### Crystals that contain aluminium: selection by shear modulus

This search covers 13 crystals that contain aluminium. The target is a shear modulus of 25.5 GPa, within 3.0 GPa, calculated with PET-MAD-S 1.6 in UPET 0.3.1 for one candidate at a time.

For each candidate, previous calculations provide the mean nearest-neighbour distance, as shown below.

```
candidate          mean nearest-neighbour distance (Å)
LaAlHg2 (Heusler)                                 3.15
Al8Cu2PtIr (P422)                                 2.54
AlSb (wurtzite)                                   2.68
AlInP2 (Cm)                                       2.42
Al2InAsP2 (P3m1)                                  2.42
Ba3Al2Pb2 (Immm)                                  3.11
Al7As5P2 (R3m)                                    2.42
TiAl (P4/mmm)                                     2.81
Ti4AlSbC2 (P-6m2)                                 2.32
Al2CoRu (Heusler)                                 2.52
Al2Ga3InN6 (Cm)                                   1.93
AlGa2As2P (Imm2)                                  2.40
AlBSbAs (P1)                                      2.25
```

Earlier results for crystals that contain aluminium show that those with a larger mean nearest-neighbour distance mostly have a lower shear modulus. This guides the choice of candidates. For the first candidate, Al2Ga3InN6, the shear modulus is found to be 103.3 GPa. This is too high, so a crystal with a larger mean nearest-neighbour distance is taken next: Al8Cu2PtIr, whose mean nearest-neighbour distance is 2.54 Å. It gives 29.5 GPa. The result exceeds the target, so the search turns to a larger mean nearest-neighbour distance. With AlSb, whose mean nearest-neighbour distance is 2.68 Å, the value is 27.2 GPa. This crystal is the one sought, and the search ends here.